Using the unnamed code with PBE+D3(BJ), I searched for the pressure at which the density of Ti2Cd2P3Cl3 (C2/m) comes to 4.61 g/cm³, within 0.02 g/cm³. Calculations were possible at 0, 1.5, 3, 4.5 and 6 GPa, and at no other settings.

Starting at 3 GPa gives 4.54 g/cm³. Pressure raises the density. Given that the value is too low, 4.5 GPa is the sensible next setting, and it gives 4.66 g/cm³. No setting hits the target. 3 GPa and 4.5 GPa are neighbours and their results bracket 4.61 g/cm³, yet both fall outside the tolerance. Best of the two is 4.5 GPa at 4.66 g/cm³. Interpolating linearly, the target would be reached near 3.9 GPa.